# A crystal with the target formation energy among crystals that contain zirconium

Which of these 11 crystals that contain zirconium has a formation energy of -0.526 eV/atom, within 0.100 eV/atom? I answered this with r2SCAN calculations in VASP 6.6.1, one candidate after another. Below is the mean nearest-neighbour distance of each candidate, taken from earlier calculations.

| candidate | structure | mean nearest-neighbour distance (Å) |
|---|---|---|
| ZrTi2Pb3O9 | P4/mmm | 2.13 |
| ZrTaSi2 | Pmc2_1 | 2.54 |
| BaZr2SnO6 | Cmcm | 2.19 |
| ZrHfSiGeO8 | I-4 | 1.78 |
| ZrTaGe2 | P4/mmm | 2.66 |
| ZrTeO | half-Heusler | 2.76 |
| ZrHf2TaSi8 | C222 | 2.61 |
| Zr2SbAs3S12 | Pm | 2.24 |
| ZrHf2O6 | Immm | 2.18 |
| ZrTi2W3N6 | P3m1 | 2.17 |
| ZrHfSi2O8 | P422 | 1.75 |

I rely on a trend seen in earlier results for crystals that contain zirconium: those with a larger mean nearest-neighbour distance mostly have a higher formation energy. The first candidate is ZrTi2W3N6, and its formation energy comes out as -0.959 eV/atom. That is too low, so I take a crystal with a larger mean nearest-neighbour distance: Zr2SbAs3S12, with 2.24 Å. It gives -0.557 eV/atom. The result is close enough to -0.526 eV/atom, which makes this the crystal I was after.